## Crystals that contain lithium: looking for a chosen band gap

Among 10 crystals that contain lithium, we want one whose band gap comes to 3.727 eV, within 0.100 eV. Calculations run one candidate at a time with vdW-DF2 in SIESTA. For the structures, we relied on a prior relaxation with PBEsol.

The mean atomic mass of each candidate is known beforehand and is shown below.

```
candidate	mean atomic mass (u)
NaLiY2Se4 (C2/m)	65.5
CaLiAlF6 (P-31m)	20.9
NaLiLa2Ti4O12 (I4/mmm)	34.6
NaLi2AgH8N4 (C2)	13.1
KLi4TaO5 (P-1)	29.8
LiCu2F5 (Cmcm)	28.6
Ba2LiPtAs2 (P-6m2)	104.4
LiHfGe (I4/mmm)	86.0
LiTaO3 (R3c)	47.2
Ba4LiAuPt2As4 (Imm2)	120.3
```

Among crystals that contain lithium, a higher mean atomic mass has mostly gone with a smaller band gap in earlier results. We use that to guide the choice.

The search begins with Ba4LiAuPt2As4. Its band gap is 0.000 eV.

Too low a value calls for a lower mean atomic mass. The candidate KLi4TaO5, with 29.8 u, is calculated next and gives 4.578 eV.

The linear estimate from the last two results is a mean atomic mass of about 46.6 u. We take LiTaO3, at 47.2 u the nearest one left, and get 3.717 eV.

So this is the one, and no further candidates need checking.